# Finding the pressure that gives WO3 (ReO3 type) a chosen band gap

For WO3 (ReO3 type), I searched for the pressure that gives a band gap of 0.588 eV within 0.004 eV, using calculations with PBEsol in VASP 6.6.1. The settings available to me were 0, 5, 10 and 20 GPa, and no others.

My first run, at 0 GPa, gave 0.543 eV. The starting setting was already at the limit of the range, and the value was too low, so only one direction was left to search. The run with 5 GPa gave 0.567 eV. Using the last two runs for a linear estimate, I expected the target at roughly 9.4 GPa. At 10 GPa, the closest setting I had, the result was 0.588 eV. Because this result is within the tolerance of the target, I did not need any further runs.